Search among crystals that contain nitrogen for a crystal with a specified density

We searched 13 crystals that contain nitrogen for a crystal whose density equals 8.63 g/cm³ to within 0.20 g/cm³, calculating one candidate at a time with PBE in the unnamed plane-wave code.

The search was guided by the known mean atomic mass of each candidate, given in the table below.

```
candidate         mean atomic mass (u)
Hf4N (Pm-3m)                       146
RbP2N2 (Cm)                         35
MgAlC2N2 (C2/m)                     17
Mg5ZrN2 (P-6m2)                     30
PN (Cmmm)                           22
ZrAl5N6 (P-6m2)                     26
Si5N3 (P-3m1)                       23
Ga3AsN2 (P-3m1)                     52
Sc3BN2 (P6/mmm)                     29
TaZnAl2N4 (P3m1)                    45
GaAlN2 (P-4m2)                      31
Gd2ZrN3 (P-3m1)                     75
VAl4N5 (C2/m)                       23
```

Among crystals that contain nitrogen, earlier results showed that the density was mostly higher where the mean atomic mass was higher, and candidates were chosen accordingly.

A first calculation for TaZnAl2N4 yielded a density of 6.20 g/cm³.

As the last result was too low, the search moved to a higher mean atomic mass and took Ga3AsN2 (52 u), giving 6.66 g/cm³.

Since the value fell short of the target, the next candidate had a higher mean atomic mass. This was Gd2ZrN3 (75 u), which gave 8.77 g/cm³.

This crystal met the requirement, and the search ended after three runs.